Question: at which strain along [001] under uniaxial stress does the volume per atom of AlCuS2 (I-42d) reach 17.67 Å³, within 0.01 Å³? Calculations with PBEsol+D3(BJ)+U in VASP are used to find out. Calculations are limited to 0, +1, +2 and +3 %.

First run at 0 %: 17.60 Å³. Current value too low. As stretching a crystal usually gives it more volume, +2 % is the setting to try now. It gives 17.67 Å³. Target reached, and the search ends after two runs.